# Crystal selection by band gap among crystals that contain cadmium

Among 9 crystals that contain cadmium, a crystal with a band gap of 1.218 eV (tolerance 0.050 eV) is sought. Each candidate is calculated separately with PBE in FLEUR MaX-R8.1. Atomic positions and cell parameters were taken from a preceding PBEsol relaxation.

Each candidate is listed with its mean atomic mass, which does not need to be calculated.

```
candidate             mean atomic mass (u)
Cs2CdHgBr6 (Fm-3m)                  105.82
Cd6Te5Se (Cm)                       115.95
SrCd2As2 (P-3m1)                     92.46
ZnCdSeS (R3m)                        72.21
BeCdF4 (Cmmm)                        32.90
Sc4Zn4Cd2PdPt (Cm)                   80.64
HfTiZn2Cd2Pd2 (Pmm2)                 99.35
Cd3PbTe2Se2 (Cm)                    119.70
Cd2BrCl3 (P-6m2)                     68.51
```

The choice is guided by earlier results for crystals that contain cadmium: in these, the band gap is mostly smaller where the mean atomic mass is higher.

Starting with Cs2CdHgBr6, the calculation yields a band gap of 0.000 eV. To raise the result, ZnCdSeS is chosen, whose mean atomic mass is lower (72.21 u). Its value is 0.674 eV. Below target. Selecting a lower mean atomic mass: Cd2BrCl3, mean atomic mass 68.51 u, result 1.103 eV. The value is too low. BeCdF4, with its lower mean atomic mass of 32.90 u, is calculated next and yields 3.924 eV. Search terminated without result. From the results so far and the search rule, the sought crystal should have a mean atomic mass between 32.90 u and 68.51 u. None of the untried candidates falls in this interval. Closest value obtained: 1.103 eV, for Cd2BrCl3.